**Biaxial strain in the (0001) plane as a route to a target volume per atom in SiGe5 (P-3m1)**

For SiGe5 (P-3m1), we seek the biaxial strain in the (0001) plane at which the volume per atom comes to 20.320 Å³ within 0.050 Å³, using LDA calculations in CP2K 2026.2. Calculations are available only at -3, -2, -1 and 0 %, so the answer must be chosen from these settings.

The first run, at 0 %, gives 21.375 Å³.

Because stretching a crystal usually gives it more volume, a value that is too high calls for a move to -2 %. That setting gives 20.646 Å³.

From a linear estimate based on the last two runs, the target should lie near -2.9 %. The run at -3 %, the nearest available setting, gives 20.317 Å³.

The result is within the tolerance, which ends the search after three runs.